A search among crystals that contain yttrium for a specified mean nearest-neighbour distance

Which of 15 crystals that contain yttrium has a mean nearest-neighbour distance of 2.0234 Å, within 0.0200 Å? The mean nearest-neighbour distance is calculated for one candidate at a time with PBEsol in VASP. The mean atomic mass of each candidate is already known and is listed below.

| candidate | mean atomic mass (u) |
|---|---|
| Cs2YCuCl6 (Fm-3m) | 63.10 |
| YScAlInN4 (Pm) | 41.46 |
| Y6AlGaN8 (C2/m) | 46.39 |
| YFe2Ge2 (I4/mmm) | 69.17 |
| YSc3InN5 (I4mm) | 40.86 |
| Y2Sc4GaN7 (I4mm) | 37.53 |
| YAlS3 (R32) | 42.41 |
| YScAl2In2N6 (P3m1) | 41.79 |
| YCo3B2 (P6/mmm) | 47.89 |
| YSc3Ga2N6 (Cm) | 37.27 |
| YAlGa2N4 (P3m1) | 38.92 |
| YFeNi2Pt2 (Amm2) | 108.72 |
| YCO (C2/m) | 38.97 |
| LaYSc2O6 (P-3m1) | 41.37 |
| Y2AgAuO4 (P-6m2) | 68.33 |

Among crystals that contain yttrium, a higher mean atomic mass has in earlier results mostly gone together with a larger mean nearest-neighbour distance. The search makes use of this tendency.

The first result, for Y2AgAuO4, is 2.0787 Å.

The result is too high, so a crystal with a lower mean atomic mass is taken next: Cs2YCuCl6, with a mean atomic mass of 63.10 u. It gives 2.7452 Å.

For Cs2YCuCl6, the result departs from the target despite the trend, which indicates that factors other than mean atomic mass play a part. The search goes on. Since the value exceeds the target, the next candidate has a lower mean atomic mass. This is YSc3Ga2N6 (37.27 u), which yields 2.0182 Å.

Since the value is sufficiently close to the target of 2.0234 Å, this is the crystal that was being looked for. The search required three runs.